# CrAuO2 (R-3m): finding the biaxial strain in the plane normal to [001] that gives the wanted minimum direct gap

At what biaxial strain in the plane normal to [001] does the minimum direct gap of CrAuO2 (R-3m) reach 1.27 eV, within 0.01 eV? We answer this with PBEsol calculations in the unnamed code. The calculations can be done at 0, +1.33, +1.63 and +4.07 %. No other settings are available.

Our first setting is 0 %. It gives 1.14 eV. The first run sat at one end of the settings, and the value was too low. There is nowhere to go but the other way. So the next run uses +1.33 %, which gives 1.21 eV. From the last two runs, a linear estimate puts the target at about +2.47 %. We take +1.63 %, the closest available. It gives 1.22 eV. A straight line through the last two points meets the target at roughly +3.13 %. So we try +4.07 % next. The result is 1.26 eV. That falls within the tolerance. We are done after four runs.